### Crystals of three elements: looking for a chosen band gap

Here the task is to find, among 15 crystals of three elements, a crystal whose band gap is 0.65 eV, with a tolerance of 0.10 eV. Each candidate is calculated separately with r2SCAN+rVV10, running the unnamed code.

Earlier calculations give me the formation energy for each candidate, as follows.

| candidate | formation energy (eV/atom) |
|---|---|
| NiSnSb (Pmn2_1) | -0.167 |
| Sn2CS2 (I4/mmm) | 0.459 |
| Sc2TeSe2 (R-3m) | -1.731 |
| AuPd5C2 (C2) | 0.253 |
| AlIn3O6 (R3) | -2.220 |
| ScTaO4 (Pnc2) | -3.520 |
| Zn2HgSe3 (P1) | -0.499 |
| ZrSnS4 (P2/m) | -1.174 |
| NbSi5C6 (P3m1) | -0.200 |
| MnAg2Sn (Heusler) | 0.056 |
| ScZnCu (Cmcm) | -0.336 |
| W3MoO12 (P4) | -2.257 |
| HfNiGe (half-Heusler) | -0.812 |
| MgSn5O6 (Pmm2) | -1.597 |
| B4AsN3 (Amm2) | -0.338 |

Earlier results for crystals of three elements show that those with a higher formation energy mostly have a smaller band gap. I use this to guide my choice. To begin, I calculate W3MoO12 and obtain a band gap of 1.21 eV. The result is too high. The next candidate should have a higher formation energy, so I take Sc2TeSe2, with -1.731 eV/atom, and obtain 1.31 eV. The rule of thumb does not hold for Sc2TeSe2, whose result moved away from the target. Evidently the formation energy is not everything. The search goes on. Since the value lies above the target, I choose a crystal with a higher formation energy. This is HfNiGe (-0.812 eV/atom), which gives 0.72 eV. The result lies within the tolerance of the target, which makes this the crystal I wanted.